The question addressed here is what strain along [010] under uniaxial stress gives TiCoPt2Si4 (Pm) a density of 8.646 g/cm³, to within 0.004 g/cm³. Each step is a calculation with PBE, carried out in VASP. The available settings are limited to -1.5, -0.75, 0, +0.75 and +1.5 %.

Run 1 is at 0 % and gives 8.629 g/cm³.

The current value is too low, and stretching a crystal usually lowers its density. The search therefore continued with −0.75 %, which produced 8.649 g/cm³.

This is within the tolerance of the target, so the search ends here.